Which pressure gives Ga2TeSe (P3m1) the required density

The task is to find the pressure at which the density of Ga2TeSe (P3m1) reaches 5.6 g/cm³, within 0.1 g/cm³. r2SCAN+D3(BJ) calculations in VASP provide the answer. The setup permits calculations at 0, 2, 4 and 6 GPa and at no other settings.

Starting at 6 GPa, the result is 6.0 g/cm³.

The current result is too high, and pressure raises the density. The search therefore tries 2 GPa next and obtains 5.6 g/cm³.

That meets the target of 5.6 g/cm³ within the tolerance, and the search stops.